The target is an electronic permittivity of 5.870 for BaTiO3 (R3m), with a tolerance of 0.030. We vary the biaxial strain in the (11-20) plane and calculate each setting with PBEsol in the unnamed plane-wave code. Only the settings -1.6, -0.8, 0, +0.8 and +1.6 % can be computed, and the search is restricted to these values.

The first run, at 0 %, gives 6.008. The result lies above the target, but a single run says nothing about the direction. A second run at −1.6 % gives 6.284. Following a straight line through the last two runs leads to roughly +0.80 %. The closest available setting, +0.8 %, yields 5.877. Since this is within the tolerance, we stop here.